The task was to determine at which biaxial strain in the (001) plane Cu3Ag2Se4 (P-43m) has a mean nearest-neighbour distance of 2.4773 Å to within 0.0004 Å. I answered it with LDA runs in SIESTA 5.4.2. Only the settings -1.6, -0.8, 0, +0.8 and +1.6 % are open to me for calculations.

The first run, at 0 %, gave 2.4800 Å. At this point the result is too high. I know that stretching a crystal usually moves its atoms apart, so the next setting to try is −0.8 %. It gave 2.4785 Å.

A straight line through the last two runs reaches the target at about −1.44 %. The nearest available setting is −1.6 %, which gave 2.4774 Å. The result lies within the tolerance of the target, so no further runs are needed.